The aim is to locate the pressure for which In2GeS4 (I-4m2) has a mean nearest-neighbour distance of 2.5249 Å, accurate to 0.0010 Å, and UPET 0.3.1 calculations at the PET-OMat-S level serve this purpose. Only the settings 0, 2, 4 and 8 GPa are accessible to the calculations, which restricts the comparison to these points.

At 0 GPa, the initial calculation yields 2.5495 Å.

The result so far was too high, and since pressure usually brings the atoms closer together, the next run used 2 GPa, which gave 2.5447 Å.

On a linear estimate the target lies at about 10.3 GPa, and at 8 GPa, the nearest setting available, one obtains 2.5250 Å.

Since this meets the target of 2.5249 Å within the tolerance, the search ended here, having required three runs in all.

The runs described above are collected in the following table in the order in which they were carried out.

```
pressure (GPa),mean nearest-neighbour distance (Å)
0,2.5495
2,2.5447
8,2.5250
```